Finding the strain along [110] under uniaxial stress at which SrHfO3 (cubic perovskite) has a given transverse strain

Find the strain along [110] under uniaxial stress for which the transverse strain of SrHfO3 (cubic perovskite) equals -0.423 %, within 0.040 %. The calculations use optB88-vdW and run in CP2K 2026.2. Only the following settings can be computed: -1.6, -0.8, +0.8 and +1.6 %.

The first setting is +0.8 %. The value there is -0.205 %.

The value so far is too high. We know that a crystal that is stretched in one direction usually shrinks across it. So the next setting is +1.6 %, on the side this points to. It gives -0.404 %. Done. The setting +1.6 % gives -0.404 %, which meets the target of -0.423 %.